At what biaxial strain in the (001) plane would the density of MgZnF4 (Cmmm) reach 3.79 g/cm³, within 0.01 g/cm³? Calculations with SevenNet-l3i5 in SevenNet 0.13.0 were used to find out. Only a fixed set of settings was available for the simulations: -2, -1, 0, +1 and +2 %.

A first calculation at 0 % yielded 3.90 g/cm³. With the current value too high, the search drew on a basic fact: stretching a crystal usually lowers its density. Following it, the next run was made at +1 % and gave 3.85 g/cm³.

A straight line through the last two runs reached the target at about +2.2 %. The nearest available setting was +2 %, which gave 3.80 g/cm³. This matched 3.79 g/cm³ closely enough, and the search was complete.